**Searching crystals of space group C2 for a chosen band gap**

This page tracks a search among 14 crystals of space group C2. The goal is a band gap of 2.286 eV, give or take 0.200 eV. Candidates are calculated one by one with PBEsol in VASP.

We already have mean nearest-neighbour distances for all candidates from earlier calculations. They are listed below.

\begin{tabular}{lr}
\hline
candidate & mean nearest-neighbour distance (Å) \\
\hline
Mg3Zn3Al4N8 & 1.944 \\
Al2Ga2SbAs3 & 2.480 \\
Si3CO8 & 1.524 \\
Ga3InHg2Se8 & 2.471 \\
Zr3Ge3N8 & 1.891 \\
NaV2BiO7 & 1.814 \\
In8NiAg3 & 2.781 \\
AuBiP2O7 & 1.659 \\
TaNbAl6 & 2.703 \\
AlGa2InP4 & 2.383 \\
AlCuSb2P2 & 2.394 \\
TiSi2GeO8 & 1.652 \\
Al3Mo3SiGe2 & 2.588 \\
Ga2In4SbAs5 & 2.572 \\
\hline
\end{tabular}

The choice is guided by earlier results for crystals of space group C2. They show that a larger mean nearest-neighbour distance mostly comes with a smaller band gap.

For Al2Ga2SbAs3, the first candidate, we get 0.739 eV.

This is too low. So we pick a crystal with a smaller mean nearest-neighbour distance: Zr3Ge3N8, at 1.891 Å. It gives 1.512 eV.

The result is below the target. The next candidate should have a smaller mean nearest-neighbour distance. We take AuBiP2O7, whose mean nearest-neighbour distance is 1.659 Å, and get 3.196 eV.

From a linear estimate, the target sits at a mean nearest-neighbour distance of about 1.784 Å. NaV2BiO7 (1.814 Å) is the closest candidate left. We get 2.296 eV.

This crystal meets the target of 2.286 eV within the tolerance. We stop here, after four runs.